There are 9 crystals that contain indium to choose from. The aim is a band gap of 1.2 eV, within 0.1 eV. Candidates are calculated one after the other with PBEsol in the unnamed code.

The table below gives the shortest interatomic distance for each candidate. These values come from earlier calculations.

```
candidate    structure  shortest distance (Å)
InBi       zinc blende                   2.91
InP              Pm-3n                   2.56
InS               Pnnm                   2.52
In2Ge2O7          C2/m                   1.74
Ti3InN           Pm-3m                   2.08
In2HgTe4           I-4                   2.81
InSe          P6_3/mmc                   2.62
InGaZnO4           R3m                   1.91
InSb          wurtzite                   2.82
```

Earlier results for crystals that contain indium help here. In them, shortest interatomic distance and band gap mostly move in opposite directions. The choice of candidate follows from this. The search begins with InBi, which gives 0.0 eV. The value is too low. We therefore choose a crystal with a smaller shortest interatomic distance. That crystal is Ti3InN, with 2.08 Å. It gives 0.0 eV. Since the result is too low, the next candidate has a smaller shortest interatomic distance. It is In2Ge2O7, whose shortest interatomic distance is 1.74 Å. The calculation gives 2.0 eV. The last two results define a straight line. That line reaches the target at a shortest interatomic distance of about 1.88 Å. Of the candidates left, InGaZnO4 is nearest (1.91 Å). It yields 1.2 eV. The value meets the target of 1.2 eV. The search ends with this crystal.